# Search over biaxial strain in the (0001) plane for a target volume per atom in Co (hcp)

The question for this part of the work was at what biaxial strain in the (0001) plane the volume per atom of Co (hcp) comes to 10.6 Å³, within 0.1 Å³. We answered it with PET-OMat-S calculations in UPET 0.3.1. The set of settings we were able to run comprises -0.8, 0, +0.8 and +1.6 % and nothing else.

The first run, at +1.6 %, gave 11.0 Å³.

The value obtained so far was too high, and since stretching a crystal usually gives it more volume, the search moved to +0.8 %, which gave 10.9 Å³.

That step was in the right direction but fell short, and going on to −0.8 % gave 10.6 Å³.

This lies within the tolerance, so the search ended here after three runs.